We seek a crystal with a density of 1.6 g/cm³, within 0.2 g/cm³, among 17 crystals that contain aluminium. Each candidate is calculated in turn with RPBE, using VASP.

The mean atomic mass of each candidate needs no new calculation. It is given in the table below.

| candidate | mean atomic mass (u) |
|---|---|
| Al2BAs3 (I-4m2) | 48.3 |
| Al2Sn (P6_222) | 57.6 |
| AlInAsP (Pmm2) | 61.9 |
| AlCu2Mo (F-43m) | 62.5 |
| AlBiO3 (P6_3/mmc) | 56.8 |
| Nb4Al2CN (P-3m1) | 56.5 |
| Al4As3P (Pm) | 45.5 |
| YScAl2N4 (R3m) | 30.5 |
| Al2GaBiSb4 (P-4m2) | 102.5 |
| Ga3AlAs4 (P-43m) | 67.0 |
| LiAl (Fd-3m) | 17.0 |
| Li3Al2 (R-3m) | 15.0 |
| Na2AlBC2 (P-6m2) | 18.0 |
| Ti2NbAl5 (P4/mmm) | 40.4 |
| AlFe2BiO6 (R3) | 44.4 |
| ScAl3N4 (Pm-3m) | 22.7 |
| AlCo (R-3m) | 43.0 |

In crystals that contain aluminium, the density has mostly increased with the mean atomic mass in earlier results. The search relies on this tendency when choosing candidates.

The first candidate is Al2BAs3. Its density comes out as 3.9 g/cm³. This result is too high. A crystal with a lower mean atomic mass is taken next. This is LiAl, with a mean atomic mass of 17.0 u, and it gives 1.7 g/cm³. This crystal meets the target of 1.6 g/cm³ within the tolerance. Two runs were needed in total.